### Choosing the strain along [010] under uniaxial stress for a wanted density of Ge2N2O (Cmc2_1)

Question: at which strain along [010] under uniaxial stress does the density of Ge2N2O (Cmc2_1) reach 4.363 g/cm³, within 0.006 g/cm³? Calculations with PET-OMat-S in UPET answer it. Settings are limited to -2, -1, 0, +1 and +2 %.

The search starts at 0 %, which gives 4.422 g/cm³.

Because stretching a crystal usually lowers its density, a value that is too high points to +2 % as the next setting. It gives 4.361 g/cm³. This meets the target of 4.363 g/cm³ within tolerance, and no further runs are needed.